For HgPbTe2 (R-3m), the pressure is varied until the calculated lattice parameter c equals 21.920 Å within 0.030 Å. All runs use optB88-vdW in CP2K 2026.2. Calculations are available only at the following settings: 0, 1, 2 and 4 GPa.

The search begins at 0 GPa, which gives 22.100 Å. At this stage the result is too high. It is known that pressure usually shortens the lattice parameters. The search therefore moves to 2 GPa, where the value is 21.766 Å. From a straight line through the previous two points, the target should be reached at roughly 1.1 GPa. The next run, at 1 GPa, gives 21.924 Å. This satisfies the tolerance, and the search is concluded.